For ZrC (rock salt), we look for the share of Zr replaced by Ta that gives a mean nearest-neighbour distance of 2.3202 Å (within 0.0060 Å). Calculations with PBE in GPAW 26.7.0 will tell us. Keep in mind that we cannot pick any setting we like. Runs exist for 0, 25, 50, 75 and 100 % and nothing else.

First try: 50 %. This gives 2.2812 Å. The result lies below the target. One run gives no direction, so we test 25 %. That gives 2.3184 Å. That meets the tolerance. No further runs are needed.